To find the strain along [0001] under uniaxial stress at which Ti (P6/mmm) attains a uniaxial stress of 2.389 GPa, within 0.300 GPa, we performed a series of PET-MAD-S 1.6 calculations with UPET. Since runs are possible only at -1.5, -0.75, +0.75 and +1.5 %, the answer is restricted to these values.

We began at +1.5 %, where the calculation yields 3.214 GPa. It is known that more stretching needs more tensile stress. As the current result was too high, this pointed to +0.75 % as the next setting, and the run there gave 1.661 GPa. The target of 2.389 GPa falls between the results obtained at +0.75 % and +1.5 %, which are neighbours among the available settings. Neither result is within the tolerance, however, and the search therefore found no setting. The closest is +0.75 %, which gave 1.661 GPa, while linear interpolation puts the crossing at about +1.10 %.